I searched for the biaxial strain in the (001) plane that gives La4Ni3O8 (I4/mmm) a density of 6.940 g/cm³, accepting a deviation of 0.010 g/cm³. All runs used CHGNet 0.3.0 with the chgnet package. No settings other than -1, 0, +1 and +2 % can be used for the runs.

At 0 %, the calculation gives 6.878 g/cm³.

Because stretching a crystal usually lowers its density, and the current value is too low, the appropriate next step is -1 %. The run there gives 6.944 g/cm³. This lies within the tolerance, so the search ends here.